Cu2GeS3 (Imm2): the share of Cu replaced by Ag that gives a chosen lattice parameter b

Goal: the share of Cu replaced by Ag at which the lattice parameter b of Cu2GeS3 (Imm2) reaches 11.518 Å, within 0.030 Å. Calculations use PET-OMAD-S in UPET 0.3.1. The available settings are 0, 25, 50, 75 and 100 %. No others can be run.

At 50 %, the first calculation gives 11.335 Å. The value lies below the target. A second run at 25 % should show the direction. It gives 11.194 Å. By a straight line through the last two results, the target lies near 82 %. 75 % is the closest setting available. It yields 11.509 Å. Target met: 75 % gives 11.509 Å. Runs made: three runs.